Finding the biaxial strain in the (0001) plane at which Na3ICl2 (P-3m1) has a desired maximum zone-centre phonon frequency without LO shift

The aim was to find the biaxial strain in the (0001) plane at which Na3ICl2 (P-3m1) attained a maximum zone-centre phonon frequency without LO shift of 202.0 cm⁻¹ within 0.6 cm⁻¹. Calculations were performed with PBE in VASP. Only the settings 0, +0.8, +1.6 and +2.4 % were available for the calculations.

The starting point was 0 %, with a result of 211.5 cm⁻¹.

With the first result too high at an end of the available range, all remaining candidates lay on a single side. +1.6 % was tried next and gave 202.1 cm⁻¹.

With this value within the tolerance, the search ended.